### Finding the biaxial strain in the (001) plane at which InPt3 (Cu3Au type) reaches a target mean nearest-neighbour distance

For InPt3 (Cu3Au type), we look for the biaxial strain in the (001) plane that gives a mean nearest-neighbour distance of 2.807 Å within 0.002 Å. Each run is a calculation with vdW-DF-C09 in SIESTA. Runs are available at -1.5, -1, -0.5 and 0 % and at no other settings.

We begin at -0.5 % and obtain 2.821 Å. It is known that stretching a crystal usually moves its atoms apart. With the present value too high, the search therefore continues with -1.5 %, and the result is 2.793 Å.

A linear estimate from the last two runs places the target near -1.00 %. We therefore run at -1 %, the closest setting available, and obtain 2.807 Å. This agrees with the target of 2.807 Å within the tolerance, which concludes the search after three runs.

A complete list of the runs, given in the order in which they were performed, appears in the table below.

| strain (%) | mean nearest-neighbour distance (Å) |
|---|---|
| -0.5 | 2.821 |
| -1.5 | 2.793 |
| -1 | 2.807 |